**Screening crystals that contain gallium for a target longitudinal speed of sound**

The question is which of 12 crystals that contain gallium has a longitudinal speed of sound of 7.69 km/s, within 0.20 km/s. I calculate the longitudinal speed of sound with PBE in VASP, one candidate at a time.

Here is the volume per atom for each candidate, as known from earlier calculations.

```
candidate          volume per atom (Å³)
Ga3AlN4 (P3m1)                   11.481
Ga2TlP3 (I-4m2)                  23.147
Sc2AlGaN4 (R3m)                  10.336
AlGa4InAs6 (C222)                24.606
Ga2InSbP2 (P3m1)                 25.663
ScAlGa2N4 (P-42m)                12.188
ZnGa2Se4 (I-4)                   25.060
Ga2HgTe4 (I-4)                   33.685
ZnAlGaSe4 (I-4)                  24.972
MgZnGa4O8 (F-43m)                10.814
Al3GaSbAs2P (Cm)                 24.410
Ga4SbP3 (P-43m)                  22.939
```

For crystals that contain gallium, earlier results show the longitudinal speed of sound mostly falling as the volume per atom rises. I use this to pick the next candidate. My first calculation is for AlGa4InAs6 and gives 4.72 km/s. That is too low, so I take a crystal with a smaller volume per atom next: ScAlGa2N4, whose volume per atom is 12.188 Å³. It gives 7.60 km/s. This meets the target 7.69 km/s within the tolerance, and the search ends with this crystal.